The goal is a volume per atom of 23.522 Å³, within 0.600 Å³, among 12 crystals that contain tin. Each candidate is calculated in turn, using PET-OMAD-S in UPET 0.3.1. Known values of mean atomic mass for all candidates:

```
candidate,mean atomic mass (u)
SiSn3O8 (C2/m),42.7
SnBi (rock salt),163.8
ZnGa2SnN4 (Pm),47.4
Pt2SnPb7 (Cm),195.9
InAg9AuSn (P4mm),116.8
Mg6SiGeSn (Imm2),40.6
BeAg2SnSe4 (I-42m),82.4
Si8Ge2SnC (C2),41.7
Zn2Sn2SbP3 (C2),72.9
SnN3 (R-3m),40.2
Al2Sn (Immm),57.6
Cd3SnS4 (Pm-3m),73.0
```

Earlier results for crystals that contain tin show that those with a higher mean atomic mass mostly have a larger volume per atom. This guides the choice of candidates.

1. The first candidate is Al2Sn, with a volume per atom of 19.952 Å³.
2. Too low. Moving to a higher mean atomic mass, we try BeAg2SnSe4 (82.4 u) and get 23.768 Å³.

That matches the target of 23.522 Å³, and the search among crystals stops here.